Among 9 crystals that contain phosphorus, which reaches a minimum direct gap of 0.92 eV to within 0.03 eV? Calculations with FLEUR MaX-R8.1 at the WC level, one crystal at a time, decide it. Structures were relaxed beforehand with PBEsol.

Listed below is the mean atomic mass of each candidate, already known:

| candidate | structure | mean atomic mass (u) |
|---|---|---|
| Al2SbP | P-4m2 | 52 |
| Al2InP3 | P3m1 | 44 |
| GaBP2 | P3m1 | 36 |
| AlGa2Sb2P | I-4m2 | 73 |
| Al2AsP | P-4m2 | 40 |
| Al2Ga2SbAsP2 | Cm | 57 |
| AlInAsP | R3m | 62 |
| Ga2InP3 | Imm2 | 58 |
| Ga4As3P | P-4m2 | 67 |

The choice is guided by earlier results for crystals that contain phosphorus: where the mean atomic mass is higher, the minimum direct gap is mostly smaller.

For Ga4As3P, the first candidate, the result is 0.68 eV.

Below the target, hence Ga2InP3 next, whose mean atomic mass of 58 u is lower. Result: 1.17 eV.

From a straight line through the last two points, the mean atomic mass should be near 63 u. We choose AlInAsP, with 62 u, and obtain 0.71 eV.

No untried candidate has a mean atomic mass between 58 u and 62 u, the range indicated by the results and the search rule. The search therefore ends after three runs without a match, with AlInAsP closest at 0.71 eV.